**A wanted longitudinal speed of sound sought among crystals that contain potassium**

Calculations with PET-OMat-S in UPET are made for one candidate at a time, to find which of 12 crystals that contain potassium has a longitudinal speed of sound of 6.02 km/s within 0.10 km/s. Values of the mean atomic mass are known for all candidates and are summarised below.

```
candidate                 mean atomic mass (u)
K3BaSe2I (P4/mmm)                        77.07
KMnO2 (I-42d)                            31.51
K2SiF6 (Fm-3m)                           24.47
K2PtCl6 (Fm-3m)                          54.00
KSbSO2 (P4mm)                            44.98
KPd2As2 (P4/mmm)                         80.36
K2CdCl4 (I4/mmm)                         47.49
KVH3 (cubic perovskite)                  18.61
K2SnI6 (P2_1/c)                         106.48
KGeI3 (cubic perovskite)                 98.49
K2ZrWO6 (P4/mmm)                         44.93
K4SnP2 (R-3m)                            48.15
```

Earlier results for crystals that contain potassium show that a higher mean atomic mass mostly goes with a lower longitudinal speed of sound. This is used to guide the choice. The first candidate is KMnO2, for which a longitudinal speed of sound of 4.75 km/s is obtained. The result falls short of the target, and a candidate with a lower mean atomic mass is therefore chosen, namely KVH3 (18.61 u). It yields 6.01 km/s. This crystal is therefore the one sought, and the search is ended.